Among 12 crystals of space group Fm-3m, one with a maximum atomic spin moment of 3.729 μB, within 0.060 μB, is wanted. Calculations with r2SCAN+rVV10 in VASP 6.6.1 treat one candidate at a time. The calculations start from structures relaxed with another method, PBEsol.

For each candidate, the density of states near the Fermi level is already known from previous calculations. The table below shows these values.

```
candidate,DOS within 0.2 eV of the Fermi level (states/eV per atom)
Ba2FeWO6,0.2
K2LiMnF6,0.4
Sr2FeMoO6,0.2
Cs2LiMnF6,0.5
GaFe3,0.9
Fe3Sn,0.8
Sr2FeMoSe6,0.7
La2AlFeS6,0.5
Fe2SnPbO6,0.3
Cs2IrCl6,0.7
La2AlFeSe6,0.5
FeW3,0.5
```

Among crystals of space group Fm-3m, a higher density of states near the Fermi level has in earlier results mostly gone together with a smaller maximum atomic spin moment. The search draws on this tendency.

For Sr2FeMoSe6, the first candidate, the calculation yields 3.382 μB.

This is too low, so a crystal with a lower density of states near the Fermi level comes next. It is Cs2LiMnF6, with a density of states near the Fermi level of 0.5 states/eV per atom, and it gives 3.760 μB.

With 3.760 μB, Cs2LiMnF6 lies within the tolerance. The search ends after two runs.